**Finding the pressure that gives KHF2 (I4/mcm) a target minimum optical phonon frequency**

Using Quantum ESPRESSO with PBEsol, we search for the pressure at which KHF2 (I4/mcm) has a minimum optical phonon frequency of 88.4 cm⁻¹, to within 3.0 cm⁻¹. Runs can be done at 0, 4, 8 and 16 GPa, but not at any setting in between or beyond.

Our starting point is 8 GPa, which gives 80.8 cm⁻¹. We are below the target, and with only one run we cannot say which way to go. Trying 4 GPa gives 93.4 cm⁻¹. None of the available settings works. The target of 88.4 cm⁻¹ falls between the results for the neighbours 4 GPa and 8 GPa, and both miss by more than the tolerance. Of the two, 4 GPa comes closest with 93.4 cm⁻¹. A straight line between the results suggests about 5.6 GPa.